This search looked among 15 films with (001) faces that contain oxygen for one with an ionisation energy of 5.13 eV, within 0.20 eV. Candidates were calculated one after another using PBE in GPAW.

For each candidate, the mean nearest-neighbour distance from earlier calculations is given here.

```
candidate,crystal structure,film,mean nearest-neighbour distance (Å)
ZrGeO4(001),I4_1/a,5.3 Å,1.86
GeSnO4(001),P2/c,10.1 Å,1.91
ZrTiO4(001),P2_12_12,11.4 Å,1.95
SrSnO3(001),Pnma,5.8 Å,2.09
SrO(001),rock salt,7.8 Å,2.54
SnO2(001),rutile,6.5 Å,2.00
ZnP2O6(001),C2/c,4.7 Å,1.58
TiO2(001),Pnma,9.1 Å,1.86
ZnSnO3(001),C2/m,18.0 Å,1.97
ZrGeSeO3(001),–,"11 Å, Se at the surface",1.96
GeO2(001),P4_32_12,9.1 Å,1.75
AlInO3(001),C2/m,5.9 Å,1.85
CaMgZnO3(001),–,"9 Å, Ca at the surface",2.13
BiVO4(001),I4_1/a,8.8 Å,1.84
Ge5S2O8(001),–,"9 Å, S at the surface",1.82
```

For films with (001) faces that contain oxygen, earlier results indicated that the ionisation energy is mostly lower where the mean nearest-neighbour distance is larger. This was used to pick candidates.

The first candidate was AlInO3(001), with an ionisation energy of 6.45 eV. Since the value was too high, SnO2(001) was calculated next, as its mean nearest-neighbour distance of 2.00 Å was larger. The result was 6.90 eV. Contrary to the rule of thumb, SnO2(001) took the value further from the target. The mean nearest-neighbour distance alone did not decide the outcome, and the search went on. Since the value was too high, CaMgZnO3(001) was calculated next, as its mean nearest-neighbour distance of 2.13 Å was larger. The result was 2.88 eV. A linear estimate from the last two results placed the target near a mean nearest-neighbour distance of 2.06 Å. The closest remaining candidate was SrSnO3(001), at 2.09 Å, which gave 5.25 eV. With this, the crystal matching 5.13 eV had been found, after four runs.